# Finding a crystal with a given band gap among crystals of space group R3

Calculations with r2SCAN in GPAW 26.7.0 are used to search 11 crystals of space group R3. The target is a band gap of 3.85 eV, with a tolerance of 0.20 eV. One candidate is calculated at a time. The geometries were not relaxed with the same method. They had been relaxed with PBEsol in advance. The mean atomic mass requires no new calculation. The table shows it for every candidate.

| candidate | mean atomic mass (u) |
|---|---|
| MnBe3Au3Hg | 109.2 |
| Nb2GeO6 | 39.4 |
| Nb3V3GaGe | 71.7 |
| Y2Al3GaIn2O12 | 37.5 |
| Sc2TiBiO6 | 44.3 |
| MgHf2ZnO6 | 54.3 |
| ScGaIn2O6 | 44.0 |
| AlGa5Sb3As3 | 80.5 |
| YAl2InO6 | 35.4 |
| Li7VO6 | 14.0 |
| Li2TaNbO6 | 38.4 |

Earlier results suggest a rule that holds for crystals of space group R3. Where the mean atomic mass is higher, the band gap is mostly smaller. We follow this rule in choosing candidates.

The first candidate is YAl2InO6. Its band gap comes out as 4.16 eV.

The result lies above the target. We therefore turn to a crystal with a higher mean atomic mass: Nb2GeO6, at 39.4 u. Its value is 2.30 eV.

Too low. We move to a lower mean atomic mass and select Y2Al3GaIn2O12, with 37.5 u. There the value is 3.91 eV.

This is the crystal we were looking for.